# On the dependence of the strain normal to the plane of Mn2SnS4 (Cmmm) on biaxial strain in the (001) plane

At which biaxial strain in the (001) plane does the strain normal to the plane of Mn2SnS4 (Cmmm) reach 0.7 %, within 0.1 %? Calculations with PBEsol in VASP 6.6.1 are used to answer this. Calculations are available at -2.4, -1.2, +1.2 and +2.4 % and at no other settings.

The search opens with a run at +1.2 %, which gives -0.6 %. The value so far is too low. Since a crystal that is stretched in a plane usually gets thinner across it, the next setting is -2.4 %, which gives 1.4 %. Fitting a straight line to the last two runs gives an estimate of about -1.1 % for the target. With -1.2 % as the nearest available setting, the result is 0.7 %. This lies within the tolerance of the target, and the search ends after three runs.